Which pressure gives GaInTeS (Fmmm) a mean nearest-neighbour distance of 2.810 Å, within 0.003 Å? Runs with PET-OMat-S in UPET 0.3.1 settle it. The search is limited to 0, 1, 2, 3 and 4 GPa, as runs at other settings are not possible.

Starting at 3 GPa gives 2.764 Å. So far the result is too low. Because pressure usually brings the atoms closer together, the search moves to 2 GPa, which gives 2.777 Å.

The last two results, joined by a straight line, hit the target at about -0.5 GPa. A run at 0 GPa, the nearest setting, gives 2.809 Å. Close enough to the target. Search finished after three runs.